Selecting from elemental crystals by elastic constant C33

Which of 9 elemental crystals has an elastic constant C33 of 402.18 GPa, within 6.00 GPa? The elastic constant C33 is calculated for one candidate at a time with CHGNet 0.3.0 in the chgnet package. The volume per atom of each candidate is known from earlier calculations and is listed below.

| candidate | structure | volume per atom (Å³) |
|---|---|---|
| Zr | P6/mmm | 23.167 |
| Si | I4/mmm | 21.544 |
| Ge | I4/mmm | 24.877 |
| La | P6_3/mmc | 37.726 |
| La | hcp | 37.725 |
| Co | hcp | 10.896 |
| Al | hcp | 16.620 |
| Ti | hcp | 17.436 |
| Ru | hcp | 13.961 |

Previous calculations on elemental crystals show that a lower elastic constant C33 is mostly found together with a larger volume per atom. The next candidate is chosen with this in mind.

The first result, for Ge, is 103.11 GPa. The result is too low, so a crystal with a smaller volume per atom is taken next: Ru, with a volume per atom of 13.961 Å³. It gives 404.80 GPa. Since the value is sufficiently close to the target of 402.18 GPa, this is the crystal that was being looked for. The search required two runs.